A crystal with a set volume per atom, chosen from crystals that contain silicon

Among 13 crystals that contain silicon, the aim is to find a crystal with a volume per atom of 29.6 Å³, within 0.7 Å³. The calculations use rev-vdW-DF2 in VASP 6.6.1 and treat one candidate at a time.

The candidates are listed below together with their known mean atomic masses.

| candidate | structure | mean atomic mass (u) |
|---|---|---|
| CuAgSi4N6 | P-6m2 | 30.6 |
| MgSiN2 | P-6m2 | 20.1 |
| Ni2Pt2SiGe | P4mm | 101.4 |
| SiSnAsP | R3m | 63.2 |
| SiGeO4 | P-4m2 | 27.5 |
| SiSnP2 | R3m | 52.2 |
| SiSbI | P3m1 | 92.2 |
| ZrSi4Ge3C2 | R3m | 44.5 |
| Si7Ge4SnC4 | P3m1 | 40.9 |
| SiC | P6_3/mmc | 20.0 |
| Si3GeC2 | P3m1 | 30.2 |
| SiTeS | Ima2 | 62.6 |
| SiGe8C7 | P3m1 | 43.3 |

In earlier results for crystals that contain silicon, a larger volume per atom is mostly found together with a higher mean atomic mass. This helps in picking the next candidate.

The search starts with MgSiN2, which gives a volume per atom of 13.3 Å³. This is too low, so a crystal with a higher mean atomic mass is next: SiSbI, whose mean atomic mass is 92.2 u. It gives 28.9 Å³. The search ends here, as this crystal is the one that was looked for.